Finding the volume per atom that gives BN (zinc blende) a set pressure

This section looks at the pressure of BN (zinc blende). We look for the volume per atom where it equals −6.4 GPa, within 0.3 GPa. All runs use PBEsol+D3(BJ) in VASP 6.6.1. The runs are limited to 5.565, 5.633, 5.797, 5.905 and 5.913 Å³.

At 5.565 Å³, the first run gives 17.9 GPa. It is known that a smaller volume means a higher pressure. The current value is too high, so the next setting was 5.633 Å³. This run gave 12.5 GPa. A linear estimate from the last two runs gives about 5.871 Å³. The closest setting we have is 5.905 Å³. The run there gives −6.3 GPa. This is within the tolerance of the target, so the search ends.